Selecting one of the crystals that contain germanium by its longitudinal speed of sound

We search 10 crystals that contain germanium for a longitudinal speed of sound of 4.469 km/s within 0.200 km/s. The longitudinal speed of sound of each candidate is calculated separately with LDA in VASP. For each candidate, the volume per atom has been calculated before. These values are summarised in the table that follows.

```
candidate	volume per atom (Å³)
Ti2NiPtGe2 (P-4m2)	15.7
TiNiGe (half-Heusler)	14.3
Ge2SeS (P4/mmm)	19.9
SiGeO4 (Cmmm)	8.4
Hf2GeSnO8 (Immm)	11.3
SiGeSe2S2 (C2)	23.2
MgZnGe2As4 (I-4)	23.1
BeGeN2 (I-42d)	9.1
ZnGeN2 (R-3m)	9.3
SiGe2 (Pmn2_1)	21.3
```

We rely on a trend found in earlier results for crystals that contain germanium. A larger volume per atom there mostly comes with a lower longitudinal speed of sound. This trend informs which candidate to try.

The first candidate is SiGe2, with a longitudinal speed of sound of 5.899 km/s. The result is above the target. A larger volume per atom is chosen next: SiGeSe2S2, with 23.2 Å³, which gives 3.517 km/s. A linear estimate gives a volume per atom of about 22.4 Å³. Among the remaining candidates, MgZnGe2As4 comes closest at 23.1 Å³. It gives 4.768 km/s. The search ended without a match after three runs. Based on the results so far and the search rule, the sought crystal should have a volume per atom between 23.1 Å³ and 23.2 Å³. None of the untried candidates falls in this range. The closest result was that of MgZnGe2As4, with 4.768 km/s.